### Which biaxial strain in the (0001) plane gives SiS2 (CdI2 type) the maximum zone-centre phonon frequency without LO shift I wanted

At what biaxial strain in the (0001) plane does SiS2 (CdI2 type) reach a maximum zone-centre phonon frequency without LO shift of 544 cm⁻¹, within 3 cm⁻¹? I worked it out with LDA calculations in SIESTA. Runs are only possible at -1.5, 0, +1.5 and +3 %, so I'll stick to those.

I started at 0 % and got 578 cm⁻¹. That is too high, and one run doesn't tell me which way to go, so I made a second run at +1.5 %. It gives 560 cm⁻¹. Linearly, the last two runs point to about +2.8 %. I used +3 %, the nearest available setting, which comes out at 543 cm⁻¹. That falls inside the tolerance, and the search took three runs in total.